At what pressure does the mean nearest-neighbour distance of GaAlAs2 (P3m1) reach 2.470 Å, within 0.001 Å? To be settled by PBE calculations in GPAW 26.7.0. The available settings are 0, 0.5, 1, 1.5 and 2 GPa. No runs are possible between or beyond them.

Run 1, at 0 GPa, gives 2.487 Å. The result is too high, and pressure usually brings the atoms closer together. Moved to 1 GPa accordingly, which gives 2.475 Å.

Drawing a straight line through the last two points puts the target near 1.42 GPa. The closest setting on offer is 1.5 GPa. Result: 2.469 Å. Inside the tolerance, so search finished. Total: three runs.

The runs, tabulated in the order they were performed:

| pressure (GPa) | mean nearest-neighbour distance (Å) |
|---|---|
| 0 | 2.487 |
| 1 | 2.475 |
| 1.5 | 2.469 |